The question was which biaxial strain in the (0001) plane brings the density of Y2O3 (R-3c) to 5.04 g/cm³, give or take 0.01 g/cm³. I answered it with PBE runs in VASP. Keep in mind that the settings are limited to -1.5, -0.75, 0, +0.75 and +1.5 %.

The starting point was +1.5 %, which gave 5.00 g/cm³. The value so far is too low. We know that stretching a crystal usually lowers its density. So I tried 0 % next. It gives 5.08 g/cm³. A straight line through the last two runs reaches the target at about +0.75 %. The nearest available setting is +0.75 %. It gave 5.04 g/cm³. This lies within the tolerance of the target. The search took three runs.